# Finding the strain along [100] under uniaxial stress that gives TaWMo (Fmm2) a target density

This workflow looks for the strain along [100] under uniaxial stress that brings the density of TaWMo (Fmm2) to 15.48 g/cm³, with a tolerance of 0.02 g/cm³. The calculations use PBE in SIESTA. Runs are available only at the following settings: -3, -1.5, 0, +1.5 and +3 %.

Starting at 0 %, the calculation returns 15.29 g/cm³.

So far the value is too low. It is known that stretching a crystal usually lowers its density, and this points to -3 % as the next setting. The run there returns 15.47 g/cm³.

This result is within the tolerance, so the search ends here.